## Screening of crystals of space group P3m1 for a target value of shear modulus

A crystal with a shear modulus of 76 GPa, within a tolerance of 4 GPa, is sought among 14 crystals of space group P3m1. Calculations are performed one crystal at a time, with PET-OMAD-S in UPET. Earlier calculations provide the mean nearest-neighbour distance for every candidate, as shown below.

```
candidate   mean nearest-neighbour distance (Å)
TiWSi2C4                                  1.925
AlB5N6                                    1.575
Al2InB3N6                                 1.670
AlGa3P4                                   2.356
GaIn2Te2Se                                2.934
AlIn2As2P                                 2.505
BaAlGeH                                   2.150
Mg3Sn3SeS5                                2.711
NaAgCl2                                   2.751
YAlO3                                     1.961
SrAlSiH                                   2.115
SrAlGeH                                   2.121
MgCd2S3                                   2.483
TaGeSnC                                   2.218
```

The choice of candidates is guided by earlier results for crystals of space group P3m1, in which a larger mean nearest-neighbour distance mostly goes with a lower shear modulus. NaAgCl2 was calculated first and yielded 12 GPa. To bring the value up, the next pick had a smaller mean nearest-neighbour distance. It was AlGa3P4, whose mean nearest-neighbour distance was 2.356 Å, and the result was 43 GPa. Joining the last two results by a straight line, the target corresponds to a mean nearest-neighbour distance of approximately 1.936 Å. The calculation for TiWSi2C4, the nearest remaining candidate at 1.925 Å, gave 76 GPa. The value falls within the tolerance, so the search was stopped at this crystal.